At which biaxial strain in the (11-20) plane does the density of TaCo6W (P-6m2) reach 12.921 g/cm³, within 0.020 g/cm³? We answer this with calculations using PBEsol in the unnamed plane-wave code. Runs are available at -0.75, 0, +0.75 and +1.5 % and at no other settings.

Our starting point is 0 %, which gives 13.164 g/cm³. The result is too high, and stretching a crystal usually lowers its density. Following that, we choose +1.5 % for the next run and obtain 12.911 g/cm³. At +1.5 % we get 12.911 g/cm³, which meets the target. The search needed two runs. An interpolation between the runs puts the exact target of 12.921 g/cm³ at about +1.441 %.